Using r2SCAN in VASP, the electron affinity is calculated for candidates from 9 films with (001) faces that contain oxygen in turn until one lies within 0.07 eV of 3.33 eV. The calculations use geometries relaxed earlier with PBEsol.

Earlier calculations give the band gap for every candidate, as shown in the following table.

```
candidate     crystal structure                    film  band gap (eV)
MgWO4(001)                 P2/c                   9.9 Å           3.58
TiSiO4(001)                P2_1                   4.8 Å           1.24
NbGaO4(001)                C2/m                  12.6 Å           3.76
NiWO4(001)                 P2/c                   9.8 Å           1.52
LiInO2(001)            I4_1/amd                   9.3 Å           1.61
MgGeO3(001)                C2/c                  10.2 Å           3.25
ZrGeSO3(001)                  –  10 Å, S at the surface           1.50
ZrO2(001)                P2_1/c                  10.4 Å           4.01
SiGeO4(001)              P2_1/c                   9.4 Å           3.27
```

The candidates are films with (001) faces that contain oxygen. For such films with (001) faces that contain oxygen, earlier results link a larger band gap with a smaller electron affinity in most cases. The choice relies on this link.

The search starts with SiGeO4(001), which gives 4.29 eV. To bring the value down, ZrO2(001) is calculated next, with a larger band gap of 4.01 eV. It yields 3.33 eV. With this result the target of 3.33 eV is met, and the search stops after two runs.